**Biaxial strain in the (111) plane and the minimum direct gap of K2SiF6 (Fm-3m)**

The biaxial strain in the (111) plane is sought at which the minimum direct gap of K2SiF6 (Fm-3m) comes to 7.77 eV, within 0.01 eV. The minimum direct gap is calculated with LDA in VASP. Only the settings -1, -0.5, 0, +0.5 and +1 % are available for calculation.

Run 1 (−1 %): 7.86 eV. Since the first run already sat at an end of the range and came out too high, every remaining candidate lies on one side of it. Next: 0 %. Result: 7.81 eV. The last two runs, joined by a straight line, put the target near +0.80 %. Run at +1 %, the closest available: 7.74 eV. Estimate (straight line, last two runs): +0.57 %. Available setting closest to it: +0.5 %, with 7.77 eV. The result lies within the tolerance around the target 7.77 eV. The search stops after four runs.

The following table gives every run above, in chronological order.

```
strain (%),minimum direct gap (eV)
-1,7.86
0,7.81
1,7.74
0.5,7.77
```